The share of N replaced by As at which the mean nearest-neighbour distance of InN (rock salt) attains 2.720 Å, within 0.030 Å, was located by means of PBEsol calculations in VASP 6.6.1. Runs are available at 0, 25, 50, 75 and 100 % and at no other settings.

The first calculation, at 25 %, gave 2.486 Å.
The result lies below the target. To establish the trend, a second point was calculated at 50 %, giving 2.617 Å.
A linear estimate based on the last two runs places the target near 70 %. We therefore calculated at 75 %, the closest available setting, and obtained 2.734 Å.
The result is within the tolerance, and no further runs were needed. In total the search took three runs.